Which of 11 films with (010) faces has an ionisation energy of 5.248 eV, within 0.060 eV? This is answered by calculating the ionisation energy of one candidate at a time, with r2SCAN in GPAW 26.7.0.

The table below lists the mean nearest-neighbour distance of each candidate, taken from earlier calculations.

| candidate | crystal structure | film | mean nearest-neighbour distance (Å) |
|---|---|---|---|
| AlGa2As3(010) | Imm2 | 6.0 Å | 2.4423 |
| AlAgO2(010) | Pna2_1 | 3.4 Å | 1.8167 |
| GeSnTe2(010) | Cm | 8.6 Å | 2.8199 |
| Al3As2P(010) | Imm2 | 11.9 Å | 2.3910 |
| AlIn2As2P(010) | Imm2 | 6.2 Å | 2.5207 |
| ZnCdSeS(010) | Pmc2_1 | 21.1 Å | 2.4182 |
| ZnSiAsP(010) | Cc | 11.6 Å | 2.3001 |
| AlGaS3(010) | Cc | 9.6 Å | 2.2340 |
| Ga3As2P(010) | Imm2 | 17.8 Å | 2.3974 |
| CaF2(010) | Pmc2_1 | 8.3 Å | 2.2284 |
| InCuSeS(010) | Cc | 8.0 Å | 2.3448 |

Among films with (010) faces, earlier results suggest that the ionisation energy mostly falls as the mean nearest-neighbour distance rises. The search uses this to choose the next candidate. The first candidate is AlGa2As3(010), and its ionisation energy comes out as 5.529 eV. Too high, so the next choice is AlIn2As2P(010), whose mean nearest-neighbour distance is larger (2.5207 Å). The result is 5.263 eV. This crystal fits the search, and no further candidates are needed.